The task is to find the biaxial strain in the (110) plane that brings the volume per atom of BaSrZr2O6 (P4/mmm) to 14.69 Å³, within 0.02 Å³, with MACE-MPA-0+D3(BJ) calculations in MACE. Calculations are available only at -2.4, -1.6, -0.8 and 0 %.

The first run, at -1.6 %, gives 14.55 Å³.

The value so far is too low. Since stretching a crystal usually gives it more volume, the next setting is 0 %, which gives 14.85 Å³.

By a linear estimate from the last two runs, the target lies at about -0.85 %. The nearest setting, -0.8 %, yields 14.70 Å³.

This is close enough to the target, and three runs suffice.